## SiO2 (C2/c): setting the minimum direct gap with the biaxial strain in the (001) plane

We want to find the biaxial strain in the (001) plane at which SiO2 (C2/c) has a minimum direct gap of 8.123 eV, give or take 0.010 eV. To find it, we run HSE06@PBE calculations in GPAW. The structures used here come from an earlier relaxation with PBEsol. The available settings are limited to -4.5, -3, -1.5 and 0 %.

At 0 %, the first calculation yields 7.809 eV. The value from the first run, made at one end of the range of settings, is too low. The remaining candidates all lie on one side of it. Taking -3 % next, we get 8.092 eV. We are heading in the right direction, just not far enough yet. At -4.5 % the result is 8.128 eV. That does it: -4.5 % gives 8.128 eV, close enough to the target of 8.123 eV. In all, we made three runs. If we interpolate between the runs, the value would be exactly 8.123 eV at roughly -4.29 %.